The goal was to find, among 11 crystals of three elements, a crystal with an effective electron mass of 0.34 mₑ, give or take 0.02 mₑ. Candidates were calculated one by one with PBE in SIESTA.

The table below shows the band gap for every candidate, taken from earlier calculations.

| candidate | band gap (eV) |
|---|---|
| Na3GaO3 (C2/m) | 2.24 |
| Zn4CdSe5 (I-4m2) | 1.13 |
| Ca2SbF (R-3m) | 0.92 |
| HfNF (half-Heusler) | 3.83 |
| Si7SnC8 (P3m1) | 0.56 |
| SnSiO4 (P-3m1) | 1.42 |
| NbAsO5 (Pnma) | 2.33 |
| Si4SnC5 (Cm) | 1.01 |
| Zn5Cd3S8 (P3m1) | 1.41 |
| Pb5Te4S (I4/mmm) | 0.54 |
| YAl3O6 (R3) | 4.93 |

Earlier results for crystals of three elements showed that those with a larger band gap mostly had a larger effective electron mass, and this guided the choice. First came NbAsO5, and its effective electron mass turned out to be 0.77 mₑ. With the result too high, the next pick was Pb5Te4S, whose band gap was smaller at 0.54 eV. It gave 0.19 mₑ. The last two points, on a straight line, placed the target at a band gap of about 1.00 eV. Among those left, Si4SnC5 with 1.01 eV came closest. Its result was 0.30 mₑ. According to a linear estimate, the target corresponded to a band gap of about 1.18 eV. The best match left was Zn4CdSe5, at 1.13 eV, giving 0.09 mₑ. With Zn4CdSe5, the result drifted away from the target, showing that the band gap was not the whole story. The search carried on. With the result too low, the next pick was Na3GaO3, whose band gap was larger at 2.24 eV. It gave 0.36 mₑ. That was close enough to 0.34 mₑ, so this crystal was the one the search had been looking for. It took five runs.